# Finding the biaxial strain in the (001) plane that gives SrSnO3 (Imma) a chosen density

For SrSnO3 (Imma), we search for the biaxial strain in the (001) plane that gives a density of 5.999 g/cm³ within 0.010 g/cm³. The calculations use PBE in VASP. The available settings are -1.5, -0.75, 0, +0.75 and +1.5 %, and no others.

At +0.75 %, the first run yields 6.062 g/cm³.

The current result is too high. It is known that stretching a crystal usually lowers its density. The search accordingly steps to +1.5 %, where the value becomes 6.003 g/cm³.

The result meets the target within the tolerance, and the search stops after two runs.